## Crystals that contain tin: selection by effective electron mass

Question: which of 10 crystals that contain tin has an effective electron mass of 0.325 mₑ, within 0.010 mₑ? The effective electron mass is calculated with PBE in GPAW 26.7.0, one candidate at a time.

The minimum direct gap of each candidate is known from earlier calculations and listed below.

| candidate | structure | minimum direct gap (eV) |
|---|---|---|
| SrSn2PbO6 | P4/mmm | 1.920 |
| Cd2SiSnN4 | Pc | 0.601 |
| ZrHfGeSnO6 | R3m | 3.200 |
| Mg2SiSnN4 | I-4 | 2.333 |
| ZrHfGeSnO8 | I-4 | 3.397 |
| Ca2ZrSnO6 | P4/mmm | 3.012 |
| Si3SnO8 | Immm | 3.247 |
| SiGe4SnN8 | C2/m | 1.212 |
| GeSnTeSe | R3m | 0.421 |
| TiGe2SnO6 | Amm2 | 1.941 |

For crystals that contain tin, a larger minimum direct gap has mostly gone with a larger effective electron mass in earlier results, and the choice follows this.

The first candidate is SrSn2PbO6. Its effective electron mass comes out as 0.217 mₑ. Since the value is too low, the next candidate has a larger minimum direct gap: Ca2ZrSnO6, with 3.012 eV. Result: 0.324 mₑ. This matches the target of 0.325 mₑ, so this crystal is the one sought. The search ends after two runs.